Finding the biaxial strain in the (001) plane that gives Y4Sc2GaInN8 (Cm) a chosen minimum direct gap

At which biaxial strain in the (001) plane does the minimum direct gap of Y4Sc2GaInN8 (Cm) come to 0.83 eV, within 0.01 eV? We answer this with PBE calculations in SIESTA. Before these calculations, the structures had been relaxed with PBEsol. The search is limited to the settings -3.6, -2.4, -1.2 and 0 %.

First run: at 0 %, the value is 0.89 eV. An extreme setting was tried first. The value there is too high. Only one direction is left open. Setting -2.4 % is run next. It yields 0.75 eV. Draw a straight line through the last two points. It meets the target near -1.0 %. At -1.2 %, the closest setting, we get 0.83 eV. That lies within the tolerance. The search took three runs.